At which pressure does the lattice parameter a of Si3C (R3m) come to 3.177 Å, within 0.010 Å? To answer this, PBE calculations are run in CP2K 2026.2 at several settings. Runs are available only at the following settings: 0, 5, 10 and 15 GPa.

The starting point is 0 GPa, and the result there is 3.404 Å.

A result that is too high can be corrected with a known relation, namely that pressure usually shortens the lattice parameters. Following it, the search continues at 10 GPa, which gives 3.224 Å.

The last step helped without going far enough, so the search goes on to 15 GPa. There the result is 3.171 Å.

That is close enough to the target of 3.177 Å, and the search stops after three runs.